This search asks at which biaxial strain in the (001) plane the mean nearest-neighbour distance of ZnSe (rock salt) reaches 2.60 Å, within 0.01 Å. HSE06 calculations in the unnamed plane-wave code answer it. Runs exist only at the following settings: 0, +1, +2 and +3 %.

Starting at +2 %, the calculation gives 2.62 Å. Since the value is too high and one run gives no direction, the next run goes to 0 %. It returns 2.67 Å. A straight line through the two latest runs hits the target at roughly +2.8 %. At +3 %, the nearest available setting, the result is 2.60 Å. That matches the target of 2.60 Å within the tolerance, and the search ends after three runs.